## Finding the pressure at which InAgSO (P3m1) attains a target mean nearest-neighbour distance

This section determines the pressure at which InAgSO (P3m1) has a mean nearest-neighbour distance of 2.309 Å, to within 0.004 Å, using PBE calculations in VASP 6.6.1. Only a fixed set of settings could be run, namely 0, 1, 2 and 4 GPa.

A first run at 4 GPa resulted in 2.295 Å. The last result was too low, and because pressure usually brings the atoms closer together, the following run used 1 GPa. It returned 2.329 Å. From a straight line through the previous two runs, I estimated about 2.8 GPa. The nearest setting available was 2 GPa, where the value came out as 2.317 Å. This search found no suitable setting. For the neighbouring settings 2 GPa and 4 GPa, the results lie on either side of 2.309 Å, each outside the tolerance. I take 2 GPa, at 2.317 Å, as the closest, and linear interpolation suggests about 2.7 GPa.